At which biaxial strain in the (0001) plane does ReMoSn2S8 (P3m1) attain a density of 5.479 g/cm³ within 0.020 g/cm³? I address this question with PBE+D3(BJ) in VASP. The settings available to me were -1.5, 0, +1.5 and +3 %, and I have no results in between.

I begin at −1.5 %, where I find 5.624 g/cm³.

At this point my result was too high. It is known that stretching a crystal usually lowers its density, so the next setting I chose was 0 %, and it yielded 5.486 g/cm³. This is close enough to 5.479 g/cm³ to meet the tolerance, and I stopped there.